# The biaxial strain in the (0001) plane at which ZnHg7Te5Se3 (R3m) reaches a target mean nearest-neighbour distance

For ZnHg7Te5Se3 (R3m), we search for the biaxial strain in the (0001) plane at which the mean nearest-neighbour distance equals 2.7355 Å within 0.0009 Å. All runs use PBEsol in SIESTA. Runs are possible at 0, +0.75, +1.5 and +2.25 %, and at no other setting.

The search begins at +1.5 %, which gives 2.7410 Å. The current result is too high. We use the fact that stretching a crystal usually moves its atoms apart and choose 0 % as the next setting. This run gives 2.7293 Å. The last two runs, joined by a straight line, reach the target near +0.79 %. The run at +0.75 %, the nearest setting, returns 2.7351 Å. We accept this result, since it falls within the tolerance around the target 2.7355 Å. The search ends after three runs.